Mean nearest-neighbour distance of ReMo3S8 (single layer) as a function of share of Mo replaced by V

At which share of Mo replaced by V does the mean nearest-neighbour distance of ReMo3S8 (single layer) come to 2.3730 Å, within 0.0030 Å? Calculations with PBE in VASP are used to answer this. No runs can be made at settings other than 0, 33.3, 66.7 and 100 %.

At 0 %, the first calculation gives 2.4021 Å. The first run used the setting at one end of the range. Its value was too high. Only settings on one side are left, so 66.7 % is next. It gives 2.3613 Å. The last two runs define a straight line that meets the target at about 48 %. Running at the nearest available setting, 33.3 %, gives 2.3747 Å. This meets the target within the tolerance. The search ends after three runs.